# Matching a target ionisation energy across films that contain aluminium

For 9 films that contain aluminium, PBEsol calculations in the unnamed code determine the ionisation energy one crystal at a time until one matches 5.241 eV within 0.070 eV. Earlier calculations supply these values of the band gap for the candidates:

| candidate | crystal structure | film | band gap (eV) |
|---|---|---|---|
| Al2In3As5(11-20) | R3m | 8.4 Å | 1.079 |
| Al3InAs4(010) | Cm | 10.2 Å | 1.342 |
| Mg2AlAgS4(100) | I-42m | 14.2 Å | 1.566 |
| AlP(110) | zinc blende | 3.9 Å | 2.219 |
| Al3Ga2Sb5(100) | C2 | 19.4 Å | 0.541 |
| Li2VAlO4(100) | Pmmn | 6.0 Å | 0.189 |
| Al3InBAs5(11-20) | R3m | 3.9 Å | 1.445 |
| LaAlO3(11-20) | R-3c | 10.7 Å | 3.737 |
| AlBiO3(11-20) | R-3 | 10.1 Å | 2.563 |

In earlier results, films that contain aluminium whose band gap is larger mostly show an ionisation energy that is higher. The choice of candidates relies on this. The first candidate is LaAlO3(11-20), with an ionisation energy of 6.291 eV. To bring the value down, the next candidate is AlBiO3(11-20), with a smaller band gap of 2.563 eV. It gives 5.854 eV. A linear estimate from the last two results places the target near a band gap of 0.916 eV. The closest remaining candidate is Al2In3As5(11-20), at 1.079 eV, which yields 5.113 eV. From a straight line through the last two points, the target lies at a band gap near 1.335 eV. The nearest remaining crystal, Al3InAs4(010) at 1.342 eV, returns 5.317 eV. The search ends without a match. The results so far and the rule that guides the search indicate that the wanted crystal should have a band gap between 1.079 eV and 1.342 eV, but no untried candidate falls in that range. The closest result is that of Al3InAs4(010), at 5.317 eV.